I looked for a crystal among 13 films that contain tantalum with a surface energy of 1.554 J/m² within 0.090 J/m², calculating one candidate at a time with SevenNet-0 in SevenNet 0.13.0.

For each candidate, the mean nearest-neighbour distance is known from previous calculations:

```
candidate         crystal structure    film  mean nearest-neighbour distance (Å)
TaNbP2(010)                    Pmm2   8.3 Å                               2.4927
Ta3WMo2(101)                 P4/mmm   9.1 Å                               2.7141
TaNb3N4(11-20)                P-6m2   5.9 Å                               2.1096
TiTaSi4(010)                   Amm2   5.3 Å                               2.4976
TaWSi4(010)                    Cmmm  11.9 Å                               2.5926
Li2TaNbO6(11-20)                R-3  10.4 Å                               1.9158
Ta2O5(010)                     Pmmn   6.5 Å                               1.9401
Ta2VC3(010)                    C2/c   9.3 Å                               2.0979
TaW2MoN4(11-20)                P3m1   5.8 Å                               2.0601
Ta2NbSi6(001)                  C222  19.8 Å                               2.5678
TiTaO4(010)                    Cmmm   3.4 Å                               1.9612
Ta2C(11-20)                    R-3m   7.7 Å                               2.1327
TaNbW2Mo2(010)                 Amm2   6.8 Å                               2.7101
```

For films that contain tantalum, earlier results show a higher surface energy mostly in those with a larger mean nearest-neighbour distance. The search follows this. The first candidate is TaW2MoN4(11-20), with a surface energy of 1.380 J/m². Too low. I moved to a larger mean nearest-neighbour distance with TaNb3N4(11-20) (2.1096 Å), which gives 1.544 J/m². So this crystal is the one that was wanted, and no further candidates need to be checked.